Goal: a band gap of 2.160 eV (tolerance 0.010 eV) for ScAlGaN3 (Imm2), by adjusting the biaxial strain in the (001) plane. Method: rSCAN in VASP. The geometries come from a prior relaxation with PBE. The available settings are limited to -1, 0, +1 and +2 %, and I have no runs at any other value.

I started at 0 % and obtained 2.091 eV. The value is below the target. To find the direction, I tried +1 %, which gave 2.165 eV. The result lies within the tolerance of the target, so no further runs are needed. The exact target of 2.160 eV corresponds to roughly +0.93 %, interpolated between the runs.